Which of 12 films with (10-10) faces has an ionisation energy of 6.03 eV, within 0.08 eV? The ionisation energy is calculated for one candidate at a time, with PBE0@PBE in GPAW 26.7.0. Each crystal structure was first relaxed with PBE, then used in these calculations. Each candidate has a known band gap. These values come from earlier calculations and are listed below.

| candidate | crystal structure | film | band gap (eV) |
|---|---|---|---|
| Al4InN5(10-10) | – | 14 Å, In at the surface | 2.43 |
| BN(10-10) | wurtzite | 8.8 Å | 5.92 |
| GaP(10-10) | wurtzite | 16.8 Å | 2.79 |
| ZnTe(10-10) | wurtzite | 7.5 Å | 3.26 |
| NaSrP(10-10) | P-62m | 20.0 Å | 1.87 |
| ZnSe(10-10) | – | 10 Å, Se at the surface | 3.35 |
| Cd3Te2S(10-10) | – | 12 Å, S at the surface | 2.31 |
| SiC(10-10) | P6_3mc | 8.0 Å, H-capped | 4.42 |
| MgZnSe2(10-10) | P6_3mc | 3.6 Å | 4.21 |
| SiGe(10-10) | wurtzite | 10.3 Å, H-capped | 2.07 |
| GaAs(10-10) | wurtzite | 7.0 Å | 2.43 |
| Cd3Te2Se(10-10) | – | 12 Å, Se at the surface | 2.40 |

Earlier results for films with (10-10) faces show a trend. Those with a larger band gap mostly have a higher ionisation energy. This guides the choice.

The search begins with ZnTe(10-10). It gives 6.18 eV. Too high. We move to a smaller band gap and pick GaP(10-10) (2.79 eV). The result is 6.00 eV. The result matches 6.03 eV within the tolerance. The search among the crystals stops here.